# Finding the share of Mo replaced by V that gives Mo (bcc) the wanted bulk modulus

Question: which share of Mo replaced by V brings the bulk modulus of Mo (bcc) to 238.4 GPa, within 4.0 GPa? We use r2SCAN calculations in VASP to find out. You can run the calculation at 0, 25, 50, 75 and 100 %, but at no other setting.

Run 1 is at 75 %. We get 213.4 GPa. The result is below the target. To find the direction, we run at 25 %. This gives 257.3 GPa. We draw a straight line through the last two results. It meets the target at about 47 %. We run at 50 %, the closest setting we have, and get 238.5 GPa. The result is within the tolerance. The search is done.